Matching the width of the top valence band of AlN (wurtzite) to a goal through the isotropic strain

Using PBE in the unnamed plane-wave code, we look for the isotropic strain that brings the width of the top valence band of AlN (wurtzite) to 2.43 eV, with a tolerance of 0.01 eV. The available settings are limited to -3, -2.4, -1.8, -1.2, -0.6 and 0 %.

Our first try is at 0 %, which gives 2.34 eV. The first run already used a setting at one end of the range, and its result came out too low. That leaves only the settings on one side, so the next run uses -0.6 %, which gives 2.37 eV.

Drawing a straight line through the last two results, we expect the target near -1.80 %. We take the closest available setting, -1.8 %, and get 2.43 eV. This lies within the tolerance around the target of 2.43 eV, and the search stops after three runs.

To close this part, the table below shows each of the runs in turn, in the order they were made.

| strain (%) | top valence band width (eV) |
|---|---|
| 0 | 2.34 |
| -0.6 | 2.37 |
| -1.8 | 2.43 |